**Picking one of the crystals of space group P-3m1 by its mean nearest-neighbour distance**

Out of 9 crystals of space group P-3m1, I wanted one whose mean nearest-neighbour distance came to 2.731 Å within 0.020 Å. I ran r2SCAN+D3(BJ) calculations in VASP 6.6.1, one candidate after another.

For every candidate the mean atomic mass was already available, as listed below.

```
candidate  mean atomic mass (u)
BiS                      120.52
Sn2SeS3                   68.76
AsS                       53.49
In2Se3                    93.31
HfSnSe4                  102.18
Zr3Se4S2                  72.63
ZrSi3S8                   36.00
TiAs2O6F2                 30.15
SbS                       76.91
```

Among crystals of space group P-3m1, earlier results showed mean atomic mass and mean nearest-neighbour distance mostly rising together: a higher mean atomic mass usually meant a larger mean nearest-neighbour distance. This guided the choice. I started with AsS, which gave 2.514 Å. That was too low, so I took a crystal with a higher mean atomic mass next: Zr3Se4S2, with a mean atomic mass of 72.63 u. It gave 2.647 Å. A straight line through the last two results put the target at a mean atomic mass of about 84.72 u. Of the crystals left, SbS came nearest (76.91 u), and it gave 2.734 Å. That was within the tolerance of the target, so this crystal was the one I was looking for.